Selection of a crystal with a given density from crystals of space group R-3m that contain lead

It is to be determined which of 14 crystals of space group R-3m that contain lead reaches a density of 9.689 g/cm³, with a tolerance of 0.100 g/cm³. The calculations are run one candidate at a time in Quantum ESPRESSO 7.5, with PBEsol.

The mean atomic mass is already known for each candidate and is listed below.

```
candidate,mean atomic mass (u)
Pb2TeS,144
ZnPbS2,84
Pb2IN,139
BaAg2Pb,140
SrPb3Se2S2,116
CaPb3Se2S2,110
Ge2Pb3Te5,140
Pb2SeS,131
BaPb3,190
SrZr2Nb2Pb2O12,56
PtPbF6,65
K2Pb3Bi,151
Pb5Te2S3,139
PbSnS2,98
```

Previous calculations on crystals of space group R-3m that contain lead mostly show a higher density for those with a higher mean atomic mass. The search was guided accordingly.

1. Ge2Pb3Te5 is calculated first, and its density comes out as 7.746 g/cm³.
2. The result is below the target. K2Pb3Bi, whose mean atomic mass is higher (151 u), is calculated next, and 7.286 g/cm³ is obtained.
3. With K2Pb3Bi, the result moved away from the target instead of toward it. The mean atomic mass is evidently not all that counts, and further candidates are tried. Since the value is too low, a higher mean atomic mass is looked for. BaPb3 (190 u) is chosen and gives 9.708 g/cm³.

This crystal matches the target of 9.689 g/cm³ within the tolerance and is taken as the result of the search.